## Adjusting the biaxial strain in the (0001) plane to set the in-plane stress of Co3RuSi4 (R3)

The question was at which biaxial strain in the (0001) plane the in-plane stress of Co3RuSi4 (R3) would reach -3.917 GPa, within 0.400 GPa. Calculations with CHGNet 0.3.0 in the chgnet package were used to answer it. No settings other than -1.5, -0.75, +0.75 and +1.5 % could be used for the runs.

Starting at -0.75 %, the calculation gave -2.039 GPa. Because more stretching needs more tensile stress, and the value up to this point was too high, -1.5 % was taken as the next setting. It yielded -4.132 GPa. This lay within the tolerance of the target, and the search ended there after two runs. Exactly -3.917 GPa would have required a setting of about -1.423 %, as interpolated between the runs.